## Finding a crystal with a chosen density of states near the Fermi level among films that contain palladium

Which of 9 films that contain palladium has a density of states near the Fermi level of 0.44 states/eV per atom, within 0.05 states/eV per atom? To find out, we calculate the density of states near the Fermi level of one candidate after another with PBEsol in the unnamed plane-wave code. The following table lists the mean nearest-neighbour distance of each candidate, taken from earlier calculations.

```
candidate         crystal structure                     film  mean nearest-neighbour distance (Å)
GaNiPdAs(010)                Pmn2_1                   16.9 Å                                2.395
Ni4PdSi5(001)                     –  14 Å, Pd at the surface                                2.274
Ni3Pd2PtSi3(010)               Amm2                   21.0 Å                                2.335
PdPtSi2(010)                 Pmc2_1                   12.0 Å                                2.396
ScInPdPt(110)                 F-43m                    6.9 Å                                2.724
Ni5Pd3Pt2(110)                    –   9 Å, Pt at the surface                                2.558
CoNiPd2(110)                      –   8 Å, Co at the surface                                2.520
PdPtSiGe(010)                Pmc2_1                   18.3 Å                                2.444
Mn2NiPd(110)                      –   8 Å, Mn at the surface                                2.478
```

For films that contain palladium, previous results indicate that the density of states near the Fermi level is mostly higher where the mean nearest-neighbour distance is larger. This trend is used to choose candidates. Starting with CoNiPd2(110), we obtain a density of states near the Fermi level of 1.62 states/eV per atom. Since the value is too high, the next candidate is Ni4PdSi5(001), with a smaller mean nearest-neighbour distance of 2.274 Å. Its result is 0.34 states/eV per atom. From a linear estimate through the last two results, the target lies near a mean nearest-neighbour distance of 2.293 Å. The closest remaining candidate is Ni3Pd2PtSi3(010), at 2.335 Å, which gives 0.27 states/eV per atom. This does not follow the rule of thumb: Ni3Pd2PtSi3(010) takes the result away from the target. Other factors besides the mean nearest-neighbour distance play a part, and the search goes on. Since the value is too low, the next candidate is GaNiPdAs(010), with a larger mean nearest-neighbour distance of 2.395 Å. Its result is 0.46 states/eV per atom. Since this is within the tolerance of the target, no further crystals need to be examined.